The search covers 8 films that contain aluminium, with the goal of an ionisation energy of 5.3 eV to within 0.1 eV. Candidates are calculated one by one with PBE as implemented in VASP.

Values of the mean nearest-neighbour distance for the candidates are known from earlier calculations and are collected below.

```
candidate	crystal structure	film	mean nearest-neighbour distance (Å)
Al2Ga3As5(11-20)	R3m	6.1 Å	2.47
Ga3AlN4(11-20)	P3m1	4.8 Å	1.87
AlGa4P5(100)	Imm2	5.8 Å	2.36
GaAlP2(11-20)	P3m1	11.7 Å	2.35
Al4GaSb2As3(11-20)	R3m	6.3 Å	2.51
NaAlAsI(110)	Fmmm	11.7 Å	2.66
AlIn4As5(11-20)	R3m	6.5 Å	2.61
Al4AsP3(11-20)	R3m	9.8 Å	2.37
```

Earlier results for films that contain aluminium indicate that the mean nearest-neighbour distance and the ionisation energy mostly move in opposite directions. Candidates with a larger mean nearest-neighbour distance are therefore expected to have a lower ionisation energy.

The first candidate is AlIn4As5(11-20), whose ionisation energy comes out as 5.0 eV. The value falls short of the target. The next choice is Al2Ga3As5(11-20), which has a smaller mean nearest-neighbour distance of 2.47 Å, and the calculation gives 5.1 eV. The result lies below the target, so the search turns to Al4AsP3(11-20), whose mean nearest-neighbour distance of 2.37 Å is smaller. Its calculated value is 5.6 eV. The interval from 2.37 Å to 2.47 Å is where, according to the results and the guiding rule, the mean nearest-neighbour distance of the wanted crystal should lie. None of the candidates not yet computed falls inside it, and the search therefore ended without a result. Its closest approach was Al2Ga3As5(11-20), at 5.1 eV.